### Identifying a crystal with a specified effective electron mass among crystals of three elements

Among 11 crystals of three elements, we searched for one with an effective electron mass of 0.13 mₑ to within 0.02 mₑ. Each candidate was calculated in turn with optPBE-vdW as implemented in VASP. Earlier calculations provide the minimum direct gap for every candidate. These values are given in the following table.

| candidate | minimum direct gap (eV) |
|---|---|
| Sn3SeS5 (R3) | 1.24 |
| Al5InAs6 (C222) | 1.27 |
| BaSiO3 (cubic perovskite) | 1.31 |
| NaAlTe2 (I-42d) | 2.14 |
| KNbO3 (R3m) | 3.25 |
| SiSbTe3 (R-3) | 0.52 |
| SnPb3O6 (R3) | 1.79 |
| Sc2TeSe2 (R3m) | 1.11 |
| LuCuO2 (R-3m) | 2.90 |
| Hf3SeS5 (R3) | 1.53 |
| Mg2TaN3 (C2/m) | 1.54 |

The search is guided by a trend seen in earlier results for crystals of three elements. In these, a larger minimum direct gap is mostly accompanied by a larger effective electron mass.

1. We started with Sc2TeSe2, which gave 0.54 mₑ.
2. The value was too high. The next candidate, SiSbTe3, has a smaller minimum direct gap of 0.52 eV, and it gave 0.12 mₑ.

It is therefore the crystal that was looked for. The search required two runs.